# The maximum lasting d-shell moment of crystals of space group Cmmm: a targeted screening

The task is to find, among 13 crystals of space group Cmmm, a crystal with a maximum lasting d-shell moment of 0.224 μB to within 0.009 μB. Each candidate is calculated in turn with PBEsol+DMFT in w2dynamics 1.1.5 on the bands of Quantum ESPRESSO 7.5. Before these calculations, the structures had been relaxed with r2SCAN. DMFT describes the paramagnet at 600 K. The candidates and their maximum instantaneous d-shell moments, known from earlier calculations, are listed below.

```
candidate   max. instantaneous moment of a d shell (μB)
GaMoO4                                              1.6
HfMo2N                                              1.8
TiW                                                 1.6
ZrTi2O                                              1.6
ZrTi3C4                                             1.5
Ti4C3O                                              1.5
In3Ni2Au                                            1.0
V4C3O                                               1.8
ZrTaCo4Si4                                          1.3
Al3PtRu2                                            1.4
In3Ni2Ag                                            1.0
Sr4WMoO8                                            2.3
VAl                                                 1.9
```

Previous results for crystals of space group Cmmm suggest that their maximum lasting d-shell moment mostly rises with the maximum instantaneous d-shell moment, being larger where the maximum instantaneous d-shell moment is larger. This relation guided which candidates were tried. The first calculation, for Ti4C3O, yields 0.069 μB. This is too low, so a crystal with a larger maximum instantaneous d-shell moment comes next: GaMoO4, whose maximum instantaneous d-shell moment is 1.6 μB. It gives 0.219 μB. Since this result lies within the tolerance, the crystal is the one sought, and no further candidates were needed.